**Searching crystals of space group P4/mmm that contain platinum for a target mean nearest-neighbour distance**

This section looks for a crystal among 11 crystals of space group P4/mmm that contain platinum whose mean nearest-neighbour distance is 2.560 Å, within 0.010 Å. Candidates are calculated one after another with PBEsol in VASP.

Already available for all candidates is the mean atomic mass, given in this table.

| candidate | mean atomic mass (u) |
|---|---|
| LuPtSn2 | 151.9 |
| CoNiPt4 | 149.7 |
| Fe5Ni2Pt3 | 98.2 |
| NiPt2Sn | 141.9 |
| Ga2Pt | 111.5 |
| Fe4Ni3Pt | 74.3 |
| VNiPt | 101.6 |
| Fe2CoPt | 91.4 |
| Co2Ni9Pt | 70.1 |
| Co2Pd5Pt | 105.6 |
| Cu9Pt2Rh | 88.7 |

Among crystals of space group P4/mmm that contain platinum, a higher mean atomic mass has mostly gone with a larger mean nearest-neighbour distance in earlier results, and the search uses this as a guide. For Fe2CoPt, the first candidate, the result is 2.548 Å. Since the value is below the target, a candidate with a higher mean atomic mass is chosen: Fe5Ni2Pt3, at 98.2 u. Its result is 2.557 Å. This crystal is the one that was looked for, found after two runs.